Which of the crystals that contain zirconium has the wanted formation energy

The aim is to find, among 14 crystals that contain zirconium, a crystal whose formation energy is -0.993 eV/atom, to within 0.050 eV/atom. Candidates are calculated one after the other using PET-OMat-S in UPET. Here are the candidates together with their mean nearest-neighbour distance, as found in earlier calculations.

| candidate | structure | mean nearest-neighbour distance (Å) |
|---|---|---|
| ZrHfTi2N2 | Cmmm | 2.15 |
| ZrHf2C3 | P2/m | 2.33 |
| ZrWTe8 | P422 | 2.88 |
| ZrTi2VSi6Ge2 | C222 | 2.58 |
| Zr6BiSb | P-6m2 | 3.14 |
| Zr3Si2GeN8 | Pm | 1.86 |
| ZrSi3Ge2C2 | Pm | 2.08 |
| ZrHf2CN2 | C2/m | 2.27 |
| ZrTi2PdSi4 | Pmmm | 2.59 |
| Zr2HfCN2 | C2/m | 2.28 |
| ZrHfCu2Si4 | P4mm | 2.55 |
| Zr3TiC4 | Pm-3m | 2.32 |
| ZrTi2Nb2N5 | Imm2 | 2.16 |
| Zr2Ni2IrRuSi4 | C222 | 2.45 |

Among crystals that contain zirconium, a larger mean nearest-neighbour distance has mostly gone with a higher formation energy in earlier results. That is a useful guide for picking the next candidate.

The first candidate is Zr2HfCN2, and its formation energy comes out as -1.572 eV/atom.

To bring the value up, a crystal with a larger mean nearest-neighbour distance is needed. ZrTi2PdSi4, with a mean nearest-neighbour distance of 2.59 Å, gives -0.458 eV/atom.

Drawing a straight line through the two latest results, the target should lie near a mean nearest-neighbour distance of 2.44 Å. The closest remaining candidate is Zr2Ni2IrRuSi4 (2.45 Å), which yields -0.812 eV/atom.

A straight line through the last two results puts the target at a mean nearest-neighbour distance of about 2.38 Å. Of the candidates left, ZrHf2C3 comes nearest, at 2.33 Å, and gives -0.974 eV/atom.

The result falls within the tolerance, so this crystal is the answer and no more candidates need checking.